### Selecting among crystals of space group Pmm2 by band gap

This section searches 12 crystals of space group Pmm2 for a band gap of 0.97 eV, with a tolerance of 0.10 eV. The calculations use GLLB-SC in GPAW and proceed candidate by candidate. A separate relaxation with r2SCAN supplied the crystal structures.

For each candidate, the mean atomic mass is known in advance, as listed below.

| candidate | mean atomic mass (u) |
|---|---|
| Al3InP4 | 40 |
| Zn2Cd2TeSe2S | 84 |
| Si3Ge4Sn | 62 |
| Al3InN4 | 31 |
| Zn3HgTe2Se2 | 101 |
| Al3InAs4 | 62 |
| TaVO5 | 45 |
| BaHf2SnO6 | 71 |
| Al3InSb4 | 85 |
| Ba3ZrTi2O9 | 50 |
| Pb8Se5S3 | 134 |
| YAgTeS | 89 |

Among crystals of space group Pmm2, a higher mean atomic mass has in earlier results mostly gone together with a smaller band gap. The search draws on this tendency.

Starting with BaHf2SnO6, we obtain 5.15 eV.

The value lies above the target. A higher mean atomic mass is called for, and Pb8Se5S3, at 134 u, gives 0.98 eV.

With this result the target is met within the tolerance. This crystal is the answer, and the search took two runs.